WO3 (P-42_1m): biaxial strain in the (001) plane needed for a given band gap

For WO3 (P-42_1m), the question is which biaxial strain in the (001) plane gives a band gap of 1.73 eV within 0.04 eV. Each run is a PBE calculation in GPAW. The answer is limited to the computed settings, which are -1.5, -0.75, 0, +0.75 and +1.5 %.

A first calculation at -0.75 % yields 1.13 eV. The value lies below the target, and a probe at +0.75 % follows to find the direction. It returns 1.51 eV. By linear estimate from the last two runs, the target lies near +1.62 %. The run at +1.5 %, the closest setting available, gives 1.71 eV. With this run the target of 1.73 eV is reached within the tolerance, after three runs in all.